We want to find the pressure at which P (Cmce) has a lattice parameter a of 3.341 Å, to within 0.001 Å. The calculations are done with LDA in SIESTA. No settings other than 0, 0.5, 1 and 2 GPa can be used for a run.

Run 1 is made at 0 GPa. Result: 3.336 Å. The first run used a setting at one end of the available range, and its result came out too low. Only settings on one side are left to try, so the next run uses 1 GPa. It gives 3.345 Å. A straight line through the two latest points gives about 0.56 GPa. We run the nearest available setting, 0.5 GPa, and get 3.340 Å. With this, the target of 3.341 Å is met within the tolerance, and the search stops.

For reference, all runs are collected in the following table in the order they were carried out.

| pressure (GPa) | a (Å) |
|---|---|
| 0 | 3.336 |
| 1 | 3.345 |
| 0.5 | 3.340 |